We search among 15 crystals that contain indium for one whose formation energy equals -0.208 eV/atom to within 0.030 eV/atom. Each candidate is calculated in turn, using PET-OMAD-S in UPET.

Earlier calculations give the volume per atom of each candidate, and these values are listed in the table below.

<table>
<tr><th>candidate</th><th>structure</th><th>volume per atom (Å³)</th></tr>
<tr><td>GaInN2</td><td>P3m1</td><td>13.43</td></tr>
<tr><td>Ga4In3As5P2</td><td>R3m</td><td>24.27</td></tr>
<tr><td>Al2In2As3N</td><td>R3m</td><td>21.95</td></tr>
<tr><td>InAgTeSe</td><td>P1</td><td>23.92</td></tr>
<tr><td>YInN2</td><td>P4/mmm</td><td>13.56</td></tr>
<tr><td>Al4GaIn2BN8</td><td>Cm</td><td>11.11</td></tr>
<tr><td>SrIn2H2</td><td>P-3m1</td><td>18.68</td></tr>
<tr><td>In7As3P4</td><td>Cm</td><td>26.57</td></tr>
<tr><td>LaSc3InN5</td><td>Imm2</td><td>12.80</td></tr>
<tr><td>ZrHfIn2</td><td>P2_1/m</td><td>22.09</td></tr>
<tr><td>InAuGe</td><td>half-Heusler</td><td>21.82</td></tr>
<tr><td>In5SbAs4</td><td>Imm2</td><td>29.44</td></tr>
<tr><td>TiInRh2</td><td>Heusler</td><td>15.25</td></tr>
<tr><td>Li4In2CdPd</td><td>R3m</td><td>17.01</td></tr>
<tr><td>AlIn3N4</td><td>P3m1</td><td>14.23</td></tr>
</table>

Among crystals that contain indium, a larger volume per atom has mostly gone together with a higher formation energy in earlier results, and the search uses this to decide which candidate to try.

Our first calculation is for YInN2, and it returns a formation energy of -0.824 eV/atom. Being below the target, the result points toward a larger volume per atom, so we calculate InAgTeSe (23.92 Å³) and find -0.240 eV/atom. If the last two results are joined by a straight line, the target falls at a volume per atom of about 24.49 Å³. The nearest candidate still available is Ga4In3As5P2, at 24.27 Å³, with a result of -0.249 eV/atom. Ga4In3As5P2 brings the value further from the target, contrary to the guide. The volume per atom is therefore not all that counts, and the search continues. Because the last value is too low, the next candidate should have a larger volume per atom. In7As3P4, at 26.57 Å³, is chosen and yields -0.198 eV/atom. This crystal is therefore the one the search was looking for.